Calculations with r2SCAN in VASP seek the biaxial strain in the (0001) plane at which the mean nearest-neighbour distance of BaAlGe (P-6m2) equals 2.893 Å, within 0.002 Å. The possible settings are 0, +0.75, +1.5 and +2.25 %. Values between them were not calculated.

The first run, at 0 %, gives 2.880 Å.

So far the value was too low. The search moved to +0.75 % because stretching a crystal usually moves its atoms apart. This run gave 2.894 Å.

This is within the tolerance, and the search ended.